The target is a minimum direct gap of 1.55 eV, within 0.20 eV. The candidates are 13 crystals that contain fluorine. One candidate at a time is calculated with LDA in GPAW. The crystal structures had been relaxed beforehand with PBE. The table gives the known mean atomic mass for every candidate.

```
candidate          mean atomic mass (u)
NaSnBr2F (P4/mmm)                 64.10
Al4As3F3 (Cm)                     38.97
CaF2 (Pnma)                       26.02
BiF3 (Fm-3m)                      66.49
LiMgAlF6 (P-31c)                  19.14
CsBe2BO3F2 (R32)                  27.53
ZrPb3F10 (Pmmm)                   64.49
HfPb3F10 (Pmmm)                   70.72
SnPb3F10 (Pmmm)                   66.45
BiF3 (P6_3/mmc)                   66.49
Cs2TlBiF6 (Fm-3m)                 79.32
BiF3 (Pnma)                       66.49
CaLiGaF6 (P-31c)                  25.64
```

The choice of candidate follows a rule for crystals that contain fluorine. In earlier results, a higher mean atomic mass mostly came with a smaller minimum direct gap.

The calculation for NaSnBr2F comes first. Its minimum direct gap is 0.57 eV. The target is higher. Hence Al4As3F3 is tried, whose mean atomic mass is lower at 38.97 u. Its value is 1.65 eV. This result meets the target of 1.55 eV. The search ends with this crystal.